## Search over share of Zn replaced by Mg for a target transverse speed of sound of Zn3CdO4 (Amm2)

For Zn3CdO4 (Amm2), the share of Zn replaced by Mg is sought at which the transverse speed of sound equals 2.750 km/s to within 0.030 km/s. The runs were made in MACE with MACE-MPA-0+D3(BJ). Calculations can be carried out only at the following settings: 0, 33.3, 66.7 and 100 %.

A first run was made at 33.3 %, giving 2.172 km/s. As the value is too low and the direction could not yet be judged, a second run was carried out at 66.7 %. A value of 2.377 km/s was obtained.

Since the last step moved in the right direction but fell short, a run further on, at 100 %, was made and gave 2.761 km/s. The result lies within the tolerance of the target, and no further runs are made. In total, three runs were required. From interpolation between the runs, exactly 2.750 km/s is estimated to occur at about 99.0 %.

For reference, the runs are tabulated below in the sequence in which they were performed.

| share replaced (%) | transverse speed of sound (km/s) |
|---|---|
| 33.3 | 2.172 |
| 66.7 | 2.377 |
| 100 | 2.761 |